### Target mean nearest-neighbour distance of ScSb (rock salt): scan over pressure

This search looked for the pressure at which ScSb (rock salt) had a mean nearest-neighbour distance of 2.87 Å, within 0.01 Å. All runs used PBEsol in VASP 6.6.1. Runs were limited to 0, 1.5, 3 and 4.5 GPa, and the answer was sought among these settings only.

The search began with a run at 4.5 GPa and a result of 2.85 Å.

So far the value had been too low. It is established that pressure usually brings the atoms closer together, so 3 GPa was chosen for the next run, and it gave 2.87 Å.

That met the target: at 3 GPa, the result was 2.87 Å, after two runs in total.